Finding a crystal with a set effective hole mass among crystals of space group Cmc2_1

The question is which of 9 crystals of space group Cmc2_1 has an effective hole mass of 1.78 mₑ, within 0.06 mₑ. The effective hole mass is calculated with LDA in CP2K, one candidate at a time. The crystal structures had been relaxed with PBEsol before these calculations. The following table gives the minimum direct gap of the candidates. These values come from earlier calculations.

| candidate | minimum direct gap (eV) |
|---|---|
| Ge2N2O | 2.90 |
| Si2N2O | 5.80 |
| Sc2AlN3 | 0.68 |
| Ga2InN3 | 1.02 |
| Zr3N2O3 | 2.79 |
| Ti3N2O3 | 1.76 |
| Al2InN3 | 2.34 |
| Ge3N2O3 | 1.23 |
| AlB2N3 | 4.95 |

The choice of candidates relies on earlier results for crystals of space group Cmc2_1. There, the effective hole mass mostly rises with the minimum direct gap. Those with a larger minimum direct gap mostly have a larger effective hole mass.

The search starts with Ti3N2O3. The calculated effective hole mass is 1.39 mₑ. Since the value is too low, Zr3N2O3 follows. Its minimum direct gap of 2.79 eV is larger. The calculation gives 1.71 mₑ. Linear estimate: minimum direct gap of about 3.02 eV. Nearest remaining candidate: Ge2N2O, at 2.90 eV. Result: 1.79 mₑ. This crystal is the one sought. The search ends after three runs.